Screening crystals of space group P-3m1 that contain silicon for net spin moment per atom

Which of 8 crystals of space group P-3m1 that contain silicon has a net spin moment per atom of 0.7 μB, within 0.1 μB? The net spin moment per atom is calculated with PBE in VASP, one candidate at a time. Earlier calculations give the mean nearest-neighbour distance for every candidate, as listed below.

```
candidate     mean nearest-neighbour distance (Å)
EuAl2Si2                                    2.627
ZnCu2SiO4                                   1.873
CdCu2SiO4                                   1.913
Fe3Co4Ni2Si3                                2.415
FeCoSi                                      2.400
HfMnIn2Si2                                  2.786
FeNi3Si2                                    2.341
SrTi2Si2                                    2.719
```

The choice among crystals of space group P-3m1 that contain silicon is guided by earlier results. Within crystals of space group P-3m1 that contain silicon, a larger mean nearest-neighbour distance mostly comes with a larger net spin moment per atom.

EuAl2Si2 comes first and gives a net spin moment per atom of 1.4 μB. This is too high, so a crystal with a smaller mean nearest-neighbour distance is next: FeNi3Si2, at 2.341 Å. It gives 0.2 μB. The last two results, joined by a straight line, point to a mean nearest-neighbour distance of about 2.460 Å. Fe3Co4Ni2Si3, at 2.415 Å, is the closest left and gives 1.1 μB. A straight line through the last two points suggests a mean nearest-neighbour distance of about 2.382 Å, so FeCoSi, with 2.400 Å, is next. It gives 1.0 μB. Over four runs, no crystal with the wanted mean nearest-neighbour distance was found. The rule guiding the search, together with the results, puts this value between 2.341 Å and 2.400 Å. None of the untried candidates lies in that interval. FeCoSi came closest, at 1.0 μB.